**Finding the biaxial strain in its plane that gives Hf2TeSeS2 (single layer) the mean nearest-neighbour distance we want**

At what biaxial strain in its plane does the mean nearest-neighbour distance of Hf2TeSeS2 (single layer) reach 2.628 Å, to within 0.002 Å? In this example we answer that question with PBE calculations in CP2K. You cannot pick any setting you like, though. A run can be carried out at -2.4, -1.2, 0, +1.2 and +2.4 % only.

At +1.2 %, the first run comes out at 2.637 Å. At the moment the value is too high. It helps to recall that stretching a crystal usually moves its atoms apart. Following this, we choose 0 %, and the result is 2.627 Å. That meets the target: at 0 % the value is 2.627 Å. If we interpolate between runs, the value would be exactly 2.628 Å at roughly +0.12 %.